Search over thickness of a film with (001) faces for a target work function in TiN (rock salt)

Task: find the thickness of a film with (001) faces at which the work function of TiN (rock salt) reaches 2.94 eV, within 0.01 eV. Calculations use PBE in Quantum ESPRESSO. Calculations are restricted to the settings 4.3, 8.5, 12.8 and 17 Å.

Starting at 12.8 Å, the result is 2.91 eV. Below target. A run at 4.3 Å is added to determine the direction and returns 2.59 eV. The last step went the wrong way. The next run is on the other side, at 17 Å, and gives 2.94 eV. The search ends here, since the result is close enough to the target. Total: three runs.

For reference, the following table gives every run made so far, in chronological order.

| thickness (Å) | work function (eV) |
|---|---|
| 12.8 | 2.91 |
| 4.3 | 2.59 |
| 17 | 2.94 |